The question to be answered is at which thickness of a film with (11-20) faces the density of states near the Fermi level of ZrHfN2 (P-6m2) reaches 0.414 states/eV per atom, within 0.010 states/eV per atom. It is answered by calculations with r2SCAN in VASP 6.6.1. Calculations can be carried out at the following settings only: 4.7, 6.3, 7.9 and 9.4 Å.

First, the calculation is carried out at 7.9 Å. The result is 0.456 states/eV per atom. A value above the target is obtained, and a second point is needed to see the trend. At 6.3 Å, the result is 0.461 states/eV per atom. The result moved away from the target. A run is therefore made on the other side, at 9.4 Å, and 0.413 states/eV per atom is obtained. The target of 0.414 states/eV per atom is thus met within the tolerance, and the search is complete after three runs.

The runs are collected in the following table, in the order in which they were made.

```
thickness (Å),DOS within 0.2 eV of the Fermi level (states/eV per atom)
7.9,0.456
6.3,0.461
9.4,0.413
```